Which biaxial strain in the (0001) plane gives MgSiO3 (R-3) the desired in-plane stress

The goal is an in-plane stress of 11.313 GPa for MgSiO3 (R-3), within 1.000 GPa. We vary the biaxial strain in the (0001) plane and calculate with rigid-ion Morse in LAMMPS. Calculations are available only at -3, -1.5, +1.5 and +3 %.

Run one uses -3 % and gives -16.607 GPa.

So far the value is too low. The next setting is +1.5 %, chosen because more stretching needs more tensile stress. It gives 6.516 GPa.

A linear estimate from the last two runs gives about +2.4 %. We run at +3 %, the closest setting, and obtain 11.606 GPa.

The result lies within the tolerance. The search ends after three runs.